I want the biaxial strain in the (0001) plane that brings the band gap of W2Te3Se (P3m1) to 0.74 eV, within 0.03 eV, and I find it through HSEsol calculations in VASP 6.6.1. For the structures, I used the result of a relaxation with rVV10 done before these runs. The available settings are 0, +1.2, +2.4 and +3.6 %. I cannot run the calculation at any other value.

At +1.2 %, the first calculation yields 0.92 eV.

That is too high, and one run does not tell me which way to go, so I make a second run at 0 %. It gives 1.13 eV.

A straight line through the last two runs reaches the target at about +2.2 %. The nearest available setting is +2.4 %, which gives 0.73 eV.

This result is close enough to the target of 0.74 eV, and I end the search after three runs.